Our target is a density of 6.391 g/cm³ for MgAg (CsCl type), with a tolerance of 0.030 g/cm³. The setting we vary is the pressure, and each run uses PBEsol in VASP 6.6.1. The available settings are 0, 2, 4, 6 and 8 GPa. Calculations at any other setting cannot be requested.

Our first setting is 8 GPa. The result is 6.792 g/cm³. So far the result is too high, and pressure raises the density. The search therefore moves to 6 GPa, on the side that corrects this, and obtains 6.663 g/cm³. A linear estimate based on the last two runs points to about 1.8 GPa. At 2 GPa, the closest setting available, we obtain 6.378 g/cm³. Since this is close enough to 6.391 g/cm³, within the tolerance, no further runs are needed. The search took three runs in total.